### Controlling the density of LaNi2 (cubic Laves) with the biaxial strain in the (111) plane

Runs with PBE in the unnamed plane-wave code were used to locate the biaxial strain in the (111) plane at which the density of LaNi2 (cubic Laves) equals 8.364 g/cm³ to within 0.006 g/cm³. Only 0, +0.5, +1 and +1.5 % are available as settings for the runs.

I started at 0 %, which gives 8.486 g/cm³. So far the value is too high. The next setting follows from the fact that stretching a crystal usually lowers its density, which points to +1 %. Its result is 8.405 g/cm³. A straight line through the last two runs reaches the target at about +1.51 %. The nearest available setting is +1.5 %, which gives 8.363 g/cm³. With this result inside the tolerance, the search is complete after three runs.